## A crystal with a chosen mean nearest-neighbour distance among crystals that contain silver

Among 11 crystals that contain silver, one with a mean nearest-neighbour distance of 2.55 Å is sought. The tolerance is 0.03 Å. Candidates are calculated one after the other with PET-MAD-S 1.6 in UPET 0.3.1.

The table below gives the known mean atomic mass of each candidate.

```
candidate	structure	mean atomic mass (u)
AlAgS2	R3m	49.74
AgPbAsS3	P2_1/c	81.03
AgTeCN	R3m	65.37
Mg4AgAu3	Im-3m	99.50
Ag2ClF	P4/mmm	67.55
Na4Ag4Te2SeS	I4mm	74.14
NaAgO	half-Heusler	48.95
LuAgSb4O12	P-1	53.44
TiGaAgRu	I-4m2	81.63
AgPdSnSb	P3m1	113.69
Ag2Pt3	C2/m	160.20
```

Among crystals that contain silver, a higher mean atomic mass mostly goes with a larger mean nearest-neighbour distance. Earlier results show this. The choice of candidate follows from it.

First candidate: TiGaAgRu. The calculation gives 2.66 Å. The result is above the target. So a crystal with a lower mean atomic mass comes next: Na4Ag4Te2SeS, at 74.14 u. It yields 2.86 Å. With Na4Ag4Te2SeS, the result drifted away from the target. So the mean atomic mass is only a rough guide. The search goes on. Since that is too high, we pick a crystal with a lower mean atomic mass, namely NaAgO at 48.95 u. It gives 2.43 Å. Linear estimate: the target lies at a mean atomic mass of about 55.98 u. Among those left, LuAgSb4O12 is closest, with 53.44 u. It gives 1.97 Å. Against the rule of thumb, LuAgSb4O12 moved the value away from the target. The mean atomic mass does not settle everything. The search carries on. Since the value lies below the target, I choose a crystal with a higher mean atomic mass. This is Ag2ClF (67.55 u), which gives 2.54 Å. That is the crystal looked for. No further candidates are needed.